Which of 14 films that contain phosphorus has a minimum direct gap of 0.945 eV, within 0.050 eV? We calculated the minimum direct gap with PBEsol in Quantum ESPRESSO, one candidate at a time.

As a starting point, the table below lists the mean nearest-neighbour distance of each candidate as obtained in earlier calculations.

| candidate | crystal structure | film | mean nearest-neighbour distance (Å) |
|---|---|---|---|
| In2SbP(110) | – | 8 Å, Sb at the surface | 2.5702 |
| AlGaIn2P4(010) | Cm | 10.0 Å | 2.3874 |
| Ga2PN(100) | Pmn2_1 | 7.0 Å | 1.9949 |
| AlBPN(11-20) | P3m1 | 4.7 Å | 1.6823 |
| Na3PN2O6(010) | Imm2 | 5.2 Å | 1.6011 |
| AlInP2(11-20) | R3m | 10.0 Å | 2.3923 |
| Ga3In2P5(11-20) | R3m | 4.0 Å | 2.3489 |
| InP(110) | zinc blende | 16.6 Å | 2.5288 |
| Al2In3P5(100) | I-4m2 | 4.0 Å | 2.3925 |
| Al6AsP4N(100) | – | 8 Å, N at the surface | 2.1909 |
| In3SbP2(010) | Imm2 | 12.9 Å | 2.5816 |
| Al6SbAs3P2(10-10) | P31m | 12.0 Å | 2.3979 |
| Ba2Sr2P2O(100) | I4/mmm | 9.6 Å | 2.7502 |
| Al4As3P(10-10) | – | 14 Å, P at the surface | 2.3964 |

The choice of candidates was guided by earlier results for films that contain phosphorus, in which a larger mean nearest-neighbour distance mostly goes with a smaller minimum direct gap.

For AlGaIn2P4(010), the first candidate, the calculation yields 1.635 eV.

As the result exceeds the target, we turned to a crystal with a larger mean nearest-neighbour distance, namely Ba2Sr2P2O(100) (2.7502 Å), which yields 0.750 eV.

A straight line through the two most recent results meets the target at a mean nearest-neighbour distance near 2.6703 Å. The nearest remaining candidate, In3SbP2(010) with 2.5816 Å, gives 0.453 eV.

Contrary to the rule of thumb, the result for In3SbP2(010) moved away from the target, indicating that the mean nearest-neighbour distance is not the only factor. To raise the result, we selected a crystal with a smaller mean nearest-neighbour distance: Al2In3P5(100), at 2.3925 Å. Its calculation yields 1.591 eV.

Linear estimation from the two most recent results points to a mean nearest-neighbour distance of about 2.4998 Å. Among the remaining crystals, InP(110), with 2.5288 Å, is closest and gave 0.950 eV.

As this value matches the target within the tolerance, the search ends with this crystal, after five runs in total.